**LaC2 (I4/mmm): finding the strain along [001] under uniaxial stress that gives the wanted density**

At what strain along [001] under uniaxial stress does the density of LaC2 (I4/mmm) come to 5.247 g/cm³ within 0.005 g/cm³? I determined this with PBE calculations in VASP. The available runs cover -0.8, 0, +0.8 and +1.6 % and nothing in between.

My first calculation is at 0 %. It gives 5.280 g/cm³. At this point the value was too high, and it is known that stretching a crystal usually lowers its density. Following that, I tried +0.8 %, which gave 5.248 g/cm³. That is within the tolerance, so I ended the search here after two runs.